This entry records a search for the pressure at which Ru (hcp) has a Drude plasma energy of 9.22 eV, to within 0.02 eV. All runs use PBEsol in VASP 6.6.1. Calculations could be carried out only at the following settings: 0, 4, 8, 12 and 16 GPa.

Starting at 16 GPa, the calculation yielded 9.28 eV. Because the first run was made at the extreme setting and its result was too high, the search can proceed in one direction only. The run at 8 GPa followed and gave 9.11 eV. A linear estimate from the last two results places the target near 13.2 GPa. The run at 12 GPa, the closest setting available, gave 9.19 eV. The target of 9.22 eV is bracketed by the results for 12 GPa and 16 GPa, which are neighbours among the available settings. Both miss the tolerance, so no setting is accepted. The result for 12 GPa is the closest, at 9.19 eV. By linear interpolation the target would be reached at about 13.3 GPa.